**Choosing among crystals that contain aluminium to match a set minimum direct gap**

We want to find, among 13 crystals that contain aluminium, one with a minimum direct gap of 1.7 eV, give or take 0.1 eV. Candidates are calculated one after another with PBEsol+U in VASP.

Earlier calculations provide the volume per atom for every candidate, shown here.

| candidate | structure | volume per atom (Å³) |
|---|---|---|
| LuScAl2O6 | P4/mmm | 9.528 |
| ZnAl2Se4 | I-42m | 23.318 |
| ZnAlPSe | R3m | 21.118 |
| ScAlCu2O4 | C2/m | 11.213 |
| BaZrAl2O6 | R32 | 10.737 |
| AlGaCu2Se4 | I-4 | 21.445 |
| AlInCu2O4 | C2/m | 11.716 |
| LuAl2BiO6 | P4/mmm | 10.089 |
| AlCuAsCl | R3m | 21.288 |
| ScZnAlO4 | R3m | 10.613 |
| AlGaCu2Te4 | I-4 | 26.901 |
| AlCuO2 | P6_3/mmc | 9.881 |
| BaTiAl2O6 | R32 | 10.660 |

Among crystals that contain aluminium, a larger volume per atom has mostly gone with a smaller minimum direct gap in earlier results. We use this to choose the next candidate. The search begins with AlGaCu2Se4, giving 0.9 eV. Since the value is too low, a crystal with a smaller volume per atom comes next. That is AlInCu2O4, at 11.716 Å³, and it yields 1.7 eV. This crystal is the one sought, which ends the search after two runs.